Calculations with PBE in SIESTA 5.4.2 were used to determine the biaxial strain in the (001) plane for which CdSe (zinc blende) reaches a volume per atom of 29.477 Å³, within 0.020 Å³. The available runs are restricted to -1, -0.5, 0, +0.5 and +1 %, and intermediate settings were not computed.

We started at 0 %, which gives 29.395 Å³.

It is known that stretching a crystal usually gives it more volume. As the value so far is too low, the search turned to +1 %, where the result was 29.538 Å³.

From a straight line through the two latest points, the target should lie at about +0.57 %. The closest setting, +0.5 %, gives 29.474 Å³.

This lies within the tolerance around the target of 29.477 Å³, so the search ends after three runs.